We look for the strain along [0001] under uniaxial stress that gives CaCN2 (R-3m) a volume per atom of 14.278 Å³, to within 0.008 Å³. Each run is a PBEsol calculation in Quantum ESPRESSO 7.5. For this search, the available settings are 0, +1.5, +3 and +4.5 %. Values in between cannot be calculated.

We start at +3 %. The result is 14.331 Å³. Here the result is too high. It is known that stretching a crystal usually gives it more volume. Following this, we try +1.5 %. It yields 14.281 Å³. That is close enough to 14.278 Å³. The search stops after two runs.